We want the lattice parameter a of TaAs2 (C2/m) to come to 9.2901 Å, give or take 0.0040 Å, and we look for the share of As replaced by P that does this. Each run is a PET-MAD-S 1.6 calculation in UPET 0.3.1. We can only run the calculation at the following settings: 0, 4.17, 8.33 and 12.5 %.

We start at 8.33 % and obtain 9.3122 Å.

Too high. With only one point we do not yet know which way to move, so we run at 0 % and get 9.3640 Å.

A straight line through the last two runs reaches the target at about 11.9 %. The nearest setting available is 12.5 %, and it gives 9.2882 Å.

With this, we are within the tolerance of the target, and no further runs are needed.